The target is a volume per atom of 12.43 Å³ for TiTaCo3Ru3 (P4mm), within 0.02 Å³, and the variable to adjust is the biaxial strain in the (001) plane. Each run was a calculation with PBEsol in VASP 6.6.1. The calculations were limited to the settings -3, -2, -1 and 0 %. Any answer therefore refers to one of these values rather than to a point in between.

The first run, at −1 %, gives 12.59 Å³. It is known that stretching a crystal usually gives it more volume. As the result up to this point was too high, this pointed towards −2 %, which gave 12.49 Å³. A straight line through the last two runs reaches the target at about −2.6 %. The nearest available setting is −3 %, which gives 12.38 Å³. No setting gave a result within the tolerance. The target of 12.43 Å³ lies between the results for −3 % and −2 %, which are neighbouring settings, but neither is close enough. The nearer of the two is −3 %, with 12.38 Å³, and a straight line between the two results reaches the target at about −2.5 %.